Which of the crystals that contain manganese has the wanted shear modulus

Target: a shear modulus of 52 GPa, within 1 GPa. Candidates: 11 crystals that contain manganese. Each is calculated in turn with SevenNet-0 in SevenNet 0.13.0.

From earlier calculations, the mean nearest-neighbour distance is known for every candidate:

<table>
<tr><th>candidate</th><th>structure</th><th>mean nearest-neighbour distance (Å)</th></tr>
<tr><td>Mn2Co3Ni3</td><td>P4mm</td><td>2.49</td></tr>
<tr><td>MnNi6Pt</td><td>Fm-3m</td><td>2.54</td></tr>
<tr><td>Mn4Co8Pb3Sb</td><td>Pm-3m</td><td>2.61</td></tr>
<tr><td>MnFe6</td><td>C2/m</td><td>2.42</td></tr>
<tr><td>TaMnMoP3</td><td>R3</td><td>2.39</td></tr>
<tr><td>ErMnCoSi2</td><td>I-4m2</td><td>2.45</td></tr>
<tr><td>ScMn2AlAs</td><td>I4mm</td><td>2.52</td></tr>
<tr><td>ZrMn2</td><td>cubic Laves</td><td>2.63</td></tr>
<tr><td>MnPt3</td><td>Cu3Au type</td><td>2.78</td></tr>
<tr><td>Ca2VMnO6</td><td>P4/mmm</td><td>2.04</td></tr>
<tr><td>Mn2NiCuSb2</td><td>P-4m2</td><td>2.58</td></tr>
</table>

Earlier results for crystals that contain manganese suggest that a larger mean nearest-neighbour distance usually comes with a lower shear modulus. The search uses this.

The search starts with Mn4Co8Pb3Sb, which gives 30 GPa. That is too low, so the next candidate has a smaller mean nearest-neighbour distance: TaMnMoP3, at 2.39 Å. It gives 55 GPa. A straight line through the last two results puts the target at a mean nearest-neighbour distance of about 2.42 Å. MnFe6 comes nearest among those left, at 2.42 Å, and gives 56 GPa. Contrary to the guide, MnFe6 moves the result away from the target. Other factors besides the mean nearest-neighbour distance matter here. The search continues. Since the value is too high, ErMnCoSi2 is tried next for its larger mean nearest-neighbour distance of 2.45 Å. It gives 52 GPa. This is the crystal that was looked for, so the search ends.